Aim of these runs: find the pressure at which the volume per atom of YNi (Pnma) comes to 17.31 Å³ within 0.10 Å³. Method: PET-OMAD-S, program: UPET. The settings available to me are 0, 2.5, 5 and 10 GPa, and no others.

The first setting I try is 0 GPa. Result: 19.36 Å³.

The last result is too high, and pressure lowers the volume per atom. I therefore chose 2.5 GPa as the next setting. Result: 18.72 Å³.

A straight line through the last two runs reaches the target at about 8.0 GPa. The nearest available setting is 10 GPa, which gives 17.34 Å³.

This is close enough to 17.31 Å³, and the search ends.